Biaxial strain in the (10-10) plane and the mean nearest-neighbour distance of La2SeO2 (P-3m1)

Using SIESTA 5.4.2 with PBEsol, runs for La2SeO2 (P-3m1) at different values of biaxial strain in the (10-10) plane are made until the mean nearest-neighbour distance comes within 0.001 Å of 2.542 Å. We can run at -0.5, 0, +0.5 and +1 %, with nothing in between.

First run at 0 %: 2.536 Å. Current result is too low, and stretching a crystal usually moves its atoms apart. That points to +0.5 %, which comes out at 2.543 Å.

Close enough to 2.542 Å. Done after two runs. For the record, interpolating between the runs puts exactly 2.542 Å near +0.429 %.